The question is which pressure brings the band gap of Cs2AgSbCl6 (Fm-3m) to 1.126 eV, within 0.020 eV. Runs with PBEsol in VASP are used to find it. Each calculation must use one of the settings 0, 2, 4 and 6 GPa. Settings outside this list are not available.

A first calculation is made at 6 GPa. It yields 0.820 eV.

The first run was made at an extreme setting. Its result was too low. This left only the settings on one side as candidates. The next choice was 2 GPa, which gave 1.003 eV.

A linear estimate from the last two results points to about −0.7 GPa. The run at 0 GPa, the closest available setting, gives 1.122 eV.

This result lies within the tolerance, so the search ends here.